The question considered is which pressure brings the lattice parameter a of Cu6PtIr3 (P-6m2) to 2.6471 Å, with a tolerance of 0.0010 Å. It is answered by PBEsol calculations in GPAW. The search is restricted to the computed settings, namely 0, 2, 4, 6 and 8 GPa.

At 0 GPa, the initial calculation yields 2.6498 Å. As pressure usually shortens the lattice parameters, and the value obtained so far was too high, the search continued with 2 GPa. The result was 2.6431 Å. For this entry no available setting is accepted. The target, 2.6471 Å, falls between the results at 0 GPa and 2 GPa, two neighbouring settings, and neither is within the tolerance. The closest value, 2.6498 Å, comes from 0 GPa. On a straight line between the two results the target corresponds to about 0.8 GPa.